The question here is which of 13 crystals of three elements has a volume per atom of 14.676 Å³, within 0.800 Å³. The volume per atom is calculated with SevenNet-0+D3(BJ) in SevenNet 0.13.0, for one candidate at a time.

The table below lists the mean atomic mass, already known, for each of the candidates.

```
candidate,structure,mean atomic mass (u)
CsSrI3,cubic perovskite,120.25
NaLaS2,I4_1/amd,56.51
ZrHfO4,I4_1/a,55.62
Ga3AlAs4,P3m1,66.98
AlGaO3,R-3,28.94
Cs3RbH4,Pm-3m,61.03
PtSnS4,P2/m,73.67
TiSi2O6,C2,22.23
B2SbAs,P3m1,54.58
HfGeO4,P6_3mc,52.52
Si2SnO6,C2,30.10
MgCd5O6,C2,56.86
ZrSO,P2_13,46.43
```

Previous calculations on crystals of three elements indicate that the volume per atom is mostly larger where the mean atomic mass is higher. This relation, limited to crystals of three elements, is used to choose the next candidate.

1. The search starts with NaLaS2, and the result is 24.412 Å³.
2. As the last result is too high, we move to Si2SnO6, whose mean atomic mass is lower at 30.10 u, and obtain 14.075 Å³.

The value lies within the tolerance, so this is the crystal the search was meant to find.